In this part I wanted to find out which of 14 crystals that contain oxygen has a Debye temperature of 169.3 K, within 10.0 K. I calculated the Debye temperature for one candidate at a time with MACE-MPA-0+D3(BJ) in MACE 0.3.16. The table below lists the volume per atom of each candidate, taken from earlier calculations.

| candidate | volume per atom (Å³) |
|---|---|
| ScIn3Cu4O8 (C2/m) | 13.7 |
| Cs2TaNbO6 (P4/mmm) | 14.2 |
| Sc2ZnO4 (spinel) | 12.0 |
| Hf3SnO8 (P-43m) | 11.1 |
| Ca2TiPtO6 (C2/m) | 11.3 |
| Y2ZrO5 (C2/c) | 14.5 |
| Zr3HfO8 (Cm) | 15.0 |
| MgZn2CdO4 (Amm2) | 13.7 |
| Ba3Hf2SnO9 (P-3m1) | 14.5 |
| Ce2CdSnO6 (R3) | 15.4 |
| Sr2ZrHfO6 (P4/m) | 13.9 |
| La2ZnSiO6 (P4/mmm) | 11.3 |
| Li4Ta3NbO12 (R3) | 10.6 |
| Cs3RbAs4O8 (Pm) | 22.0 |

Earlier results for crystals that contain oxygen show that those with a larger volume per atom mostly have a lower Debye temperature. I used this to guide my choice.

1. I began the search with MgZn2CdO4 and obtained 305.6 K.
2. To bring the result down, I went to Ce2CdSnO6, which has a larger volume per atom (15.4 Å³). Its result was 282.4 K.
3. Because the result was too high, I looked for a larger volume per atom and chose Cs3RbAs4O8 at 22.0 Å³. I got 165.4 K.

So this is the crystal I was searching for, and I stopped at this point.